**Reaching a target density in CF4 (C2/c) by varying the pressure**

Which pressure gives CF4 (C2/c) a density of 3.071 g/cm³, within 0.040 g/cm³? We find out by calculation with HSE06+D3 in VASP 6.6.1. Runs are available only at 0, 2, 4 and 8 GPa.

The first run, at 0 GPa, gives 2.183 g/cm³.

At this point the value is too low. A known fact helps here: pressure raises the density. It points the search toward 4 GPa. The value for 4 GPa is 2.787 g/cm³.

We moved in the right direction, but too little. The next setting, 8 GPa, goes further. The result is 3.071 g/cm³.

So 8 GPa is the answer: it gives 3.071 g/cm³. The search used three runs.